PBEsol calculations in VASP 6.6.1 are used to find the biaxial strain in the (001) plane that gives WSiGe (I4mm) a strain normal to the plane of -0.637 %. A result within 0.100 % counts as a match. Only -3, -1.5, +1.5 and +3 % can be used as settings.

The first calculation is done at -1.5 %. It gives 0.705 %. The last result was too high. The choice of the next setting follows from the fact that a crystal that is stretched in a plane usually gets thinner across it. That setting is +1.5 %. It yields -0.595 %. The result meets the target within the tolerance. No further runs are needed.